# Density of CoNiRu2Si8 (C2/m) as a function of biaxial strain in the (001) plane, and where it meets the target

For CoNiRu2Si8 (C2/m), the aim is to find the biaxial strain in the (001) plane at which the density becomes 5.398 g/cm³, within 0.007 g/cm³. This was done with MACE-MPA-0, using MACE 0.3.16. I should say that runs are possible at -1, 0, +1 and +2 % and at nothing in between.

At 0 %, the first calculation gave 5.357 g/cm³.

Up to now the value is too low. It is known that stretching a crystal usually lowers its density. Following that, the search moves on to -1 %, where the result is 5.396 g/cm³. That meets the target within the tolerance, so there was no need to go further. In all, the search used two runs.